Among 13 crystals that contain selenium, one with a density of 6.794 g/cm³ (tolerance 0.100 g/cm³) is sought. The density is calculated candidate by candidate using rev-vdW-DF2 in VASP.

The candidates are listed below with their mean atomic mass, which is already known.

```
candidate,mean atomic mass (u)
Sc2Ge2Se2S3 (P3m1),54.4
ZrHfTe2Se2 (P2/m),113.8
PtMoTe2Se2 (Pm),117.4
Hf2SnTe2Se4 (P3m1),116.3
SnSe (P6_3mc),98.8
CdPb5Se2S4 (Amm2),119.5
Ga5In3Se6S2 (P3m1),76.9
WMoTe3Se (P3m1),123.6
PtSnSe3S (P3m1),97.1
HfW3Te2Se6 (P-6m2),121.6
W2Sn2Te7Se (Pm),131.4
MnWSe2S2 (P3m1),76.8
NbVSe2S2 (P-3m1),61.0
```

Among crystals that contain selenium, a higher mean atomic mass has mostly gone with a higher density in earlier results. The search uses this to pick the next candidate.

1. Starting with Ga5In3Se6S2, the result is 4.915 g/cm³.
2. Too low, so ZrHfTe2Se2 is chosen next for its higher mean atomic mass of 113.8 u. Its result is 6.833 g/cm³.

That matches the target of 6.794 g/cm³, and the search stops after two runs.